Let us ask at what strain along [100] under uniaxial stress the band gap of AlInAsP (Pmm2) equals 0.92 eV, allowing a tolerance of 0.01 eV. The answer comes from calculations with PBE, made in ABINIT. Only a discrete set of settings can be examined here, namely -2, -1, 0, +1 and +2 %.

At 0 %, the starting point, the result is 0.87 eV. Too low, then. To learn which way the value moves, a second run is made at +1 %, yielding 0.90 eV.

Drawing a straight line through the last two results, we expect the target at about +1.7 %. The closest setting we can use is +2 %. It gives 0.92 eV. That is within the tolerance, and the search stops here.